# Crystals of three elements: screening by minimum direct gap

Among 14 crystals of three elements, one with a minimum direct gap of 3.20 eV within 0.20 eV is sought. HSE06 calculations in VASP 6.6.1 treat one candidate at a time. Before these calculations, all structures had been relaxed with r2SCAN. The candidates and their mean atomic masses, known in advance:

| candidate | structure | mean atomic mass (u) |
|---|---|---|
| GaInN2 | R-3m | 53.1 |
| In3SbP2 | Imm2 | 88.0 |
| GaAgO2 | R-3m | 52.4 |
| Si7GeSn2 | Imm2 | 50.7 |
| Sr2In2O5 | Ima2 | 53.9 |
| MgZnTe2 | P3m1 | 86.2 |
| MgZnS2 | I-42d | 38.5 |
| SiSn3O8 | Cmmm | 42.7 |
| CaMgO2 | Pmmn | 24.1 |
| KAlO2 | P4_12_12 | 24.5 |
| NaCdSb | Pnma | 85.7 |
| LiMgAs | half-Heusler | 35.4 |
| HfSi5Ge6 | Cm | 62.9 |
| Al3InN4 | Amm2 | 31.5 |

In earlier results for crystals of three elements, those whose mean atomic mass is higher mostly have a smaller minimum direct gap. The selection follows this rule, restricted to crystals of three elements.

The first candidate is Si7GeSn2, with a minimum direct gap of 0.52 eV.

The result falls short of the target. Next is KAlO2, whose mean atomic mass is lower at 24.5 u, and it gives 5.57 eV.

By linear estimate from the last two results, the target lies near a mean atomic mass of 36.8 u. The closest remaining candidate, LiMgAs at 35.4 u, gives 2.53 eV.

The last two results, joined by a straight line, point to a mean atomic mass of about 33.0 u. Of the remaining crystals, Al3InN4 (31.5 u) is nearest, with 3.17 eV.

The value lies within the tolerance, so this crystal is the answer to the search.